In this part we want to find the biaxial strain in the (001) plane at which the density of MnB (Cmcm) reaches 6.61 g/cm³, within 0.01 g/cm³. To answer this we ran calculations with PBEsol in the unnamed plane-wave code. Only the settings 0, +1, +2 and +3 % were possible for the runs.

At 0 %, the result is 6.78 g/cm³. Since stretching a crystal usually lowers its density and our value was too high, it made sense to try +1 % next. That run gave 6.69 g/cm³. A straight line through the last two runs reaches the target at about +1.9 %. The nearest setting we can use is +2 %, and it gives 6.61 g/cm³. This meets the target of 6.61 g/cm³ within the tolerance, which ends the search.